There are 15 crystals that contain arsenic to choose from. We want one whose band gap is 1.157 eV, within 0.060 eV, and we calculate one candidate at a time with PBEsol+D3 in SIESTA. Before these calculations, each structure had been relaxed with PBE.

The mean atomic mass is already known for every candidate. It is listed below.

| candidate | structure | mean atomic mass (u) |
|---|---|---|
| Al4In2As5P | Cm | 61.9 |
| Ga2SbAs | P-4m2 | 84.0 |
| AlAs | zinc blende | 51.0 |
| Al5InAs5P | Cm | 54.6 |
| Al2In4As5P | P1 | 76.6 |
| Al3Ga2As2P3 | R3m | 46.3 |
| Al6As5P | Cm | 47.3 |
| Ga4As3P | R3m | 66.8 |
| Ga2SbAs | Pmn2_1 | 84.0 |
| AlIn2As2P | P3m1 | 72.9 |
| AlInAsP | R3m | 61.9 |
| Na3AsP2H18 | P-3m1 | 9.3 |
| AlGa2SbAs2 | Cm | 73.0 |
| In6As5P | Cm | 91.2 |
| Ga2SbAs | Pmm2 | 84.0 |

In earlier results for crystals that contain arsenic, crystals with a higher mean atomic mass mostly show a smaller band gap. The choice of candidate follows this trend.

We begin with AlInAsP. Its band gap comes out as 0.714 eV. The value is below the target. We therefore choose Al3Ga2As2P3, which has a lower mean atomic mass of 46.3 u, and obtain 1.179 eV. The result lies within the tolerance, so we have found the crystal we wanted after two runs.